The biaxial strain in the (001) plane at which GaP (zinc blende) attains a specified maximum zone-centre phonon frequency without LO shift

The maximum zone-centre phonon frequency without LO shift of GaP (zinc blende) is to be brought to 365.5 cm⁻¹, within 1.0 cm⁻¹, by adjusting the biaxial strain in the (001) plane. All runs use PBEsol in VASP. Results can be obtained at -1.5, 0, +1.5 and +3 %. Intermediate or additional settings are not available.

At +1.5 %, the initial calculation yields 349.3 cm⁻¹. The value falls short of the target, and one run alone does not indicate the direction of change. A second run at +3 % yields 341.6 cm⁻¹. A linear estimate from the last two results places the target near -1.7 %. At -1.5 %, the closest setting available, the value is 365.0 cm⁻¹. The target is thereby reached within the tolerance, which ends the search after a total of three runs.

All runs are summarised in the following table in chronological order.

| strain (%) | max. phonon at Γ, no LO shift (cm⁻¹) |
|---|---|
| 1.5 | 349.3 |
| 3 | 341.6 |
| -1.5 | 365.0 |